A crystal with a net spin moment per atom of 1.5 μB, within a tolerance of 0.1 μB, is sought among 8 crystals of two elements. Calculations are performed one crystal at a time, with RPBE in GPAW. Earlier calculations provide the volume per atom for every candidate, as shown below.

| candidate | volume per atom (Å³) |
|---|---|
| AlFe3 (Fm-3m) | 12.3 |
| RuMo (CsCl type) | 15.2 |
| MnAu (CsCl type) | 17.1 |
| Fe3Ge (Fm-3m) | 12.2 |
| Fe3Pt (Cu3Au type) | 13.5 |
| CeAl4 (I4/mmm) | 21.0 |
| MnAl (CsCl type) | 13.9 |
| GaFe3 (Fm-3m) | 12.5 |

Among crystals of two elements, a larger volume per atom has mostly been found together with a smaller net spin moment per atom in earlier results, and the search is guided accordingly.

A first calculation for MnAu gave a net spin moment per atom of 0.0 μB. To bring the value up, the next pick had a smaller volume per atom. It was Fe3Ge, whose volume per atom was 12.2 Å³, and the result was 1.5 μB. A suitable crystal has been found in Fe3Ge, with 1.5 μB, after two runs in total.